**Adjusting biaxial strain in its plane to obtain a given mean nearest-neighbour distance for W3Se2S4 (single layer)**

Using LAMMPS with Stillinger-Weber, I determine at which biaxial strain in its plane the mean nearest-neighbour distance of W3Se2S4 (single layer) is 2.445 Å, to within 0.004 Å. The set of settings I can compute is fixed to 0, +1.5, +3 and +4.5 %, and no other setting can be checked.

I begin with a run at +1.5 % and obtain 2.437 Å. The last run left the value too low. Given that stretching a crystal usually moves its atoms apart, the next setting should be +4.5 %. With it I get 2.477 Å.

Between +1.5 % and +4.5 % the target is crossed, so I choose +3 % next. The result is 2.457 Å. No available setting meets the tolerance. The target of 2.445 Å lies between the results for +1.5 % and +3 %, which are neighbouring settings, but neither result is close enough. The closer of the two is +1.5 %, at 2.437 Å. A straight line between the two results reaches 2.445 Å at about +2.1 %.